**Tuning the volume per atom of Co3Ni3Cu2 (Pmm2) by biaxial strain in the (100) plane**

We looked for the biaxial strain in the (100) plane at which Co3Ni3Cu2 (Pmm2) has a volume per atom of 10.919 Å³, to within 0.020 Å³, using PET-OMat-S in UPET 0.3.1. The possible settings were -1, 0, +1 and +2 %, and runs were restricted to these.

Starting at 0 %, we obtained 11.066 Å³. Because stretching a crystal usually gives it more volume and the last result was too high, the next setting followed directly: -1 %. Its run gave 10.928 Å³. With that, the target was met and the search was closed.